Candidates are taken from 13 crystals that contain tungsten and calculated one by one with Quantum ESPRESSO at the PBEsol level, until one has a density of states near the Fermi level within 0.03 states/eV per atom of 0.61 states/eV per atom.

For each candidate, the volume per atom from earlier calculations is listed below.

```
candidate  structure  volume per atom (Å³)
Ta2W2MoN5         C2                10.249
TaWCN           Pmm2                10.479
Hf2TaWC4        C2/m                11.291
ReWO6         P4/mmm                13.493
CuW             R-3m                13.874
TaW        CsCl type                16.484
TaWMo2          Cmm2                15.884
W2MoSi6         Fmmm                13.319
HfWMo2N2        P4mm                12.254
Ta6W            Fmmm                17.307
LiWO2           R-3m                 8.906
TiWO4           Cmmm                10.745
TiCu2AgW        I4mm                14.118
```

For crystals that contain tungsten, earlier results indicate that the density of states near the Fermi level is mostly higher where the volume per atom is larger. Candidates are selected accordingly.

First calculated: Hf2TaWC4, with a density of states near the Fermi level of 0.31 states/eV per atom. The result falls short of the target. The next choice, CuW, has a larger volume per atom of 13.874 Å³ and gives 0.61 states/eV per atom. This crystal is the one that was looked for.